**Selection of a crystal with a given mean nearest-neighbour distance from crystals that contain oxygen**

Using UPET 0.3.1 and PET-OMAD-S+D3(BJ), the mean nearest-neighbour distance is calculated for candidates from a set of 14 crystals that contain oxygen, one at a time, until a value within 0.02 Å of 1.61 Å is found.

The following table gives the mean atomic mass of every candidate, which is available in advance.

```
candidate,structure,mean atomic mass (u)
BaZr2PbO6,Amm2,62.3
AlIO,Pmmn,56.6
HfMoO5,Pm,50.6
SrSnO3,Imma,50.9
Sc3InO6,R3,34.6
ZrO2,Pca2_1,41.1
ZrHfO4,Pmmn,55.6
Si3GeO8,P3,23.7
CO2,Ima2,14.7
AlInO3,P6_3/mmc,38.0
In2O3,R-3c,55.5
Cu2O,Pn-3m,47.7
SrHfO3,cubic perovskite,62.8
ZrTiO4,I4_1md,33.8
```

Selection rule, valid for crystals that contain oxygen: a higher mean atomic mass mostly indicates a larger mean nearest-neighbour distance, according to earlier results. The search begins with BaZr2PbO6, which gives 2.15 Å. Above target. Selecting a lower mean atomic mass: ZrTiO4, mean atomic mass 33.8 u, result 1.96 Å. Since the value exceeds the target, the search moves to a lower mean atomic mass. CO2, at 14.7 u, gives 1.38 Å. A straight line through the last two results puts the target at a mean atomic mass of about 22.3 u. Of the remaining candidates, Si3GeO8 (23.7 u) comes nearest. It gives 1.62 Å. This crystal is the one sought, and the search ends.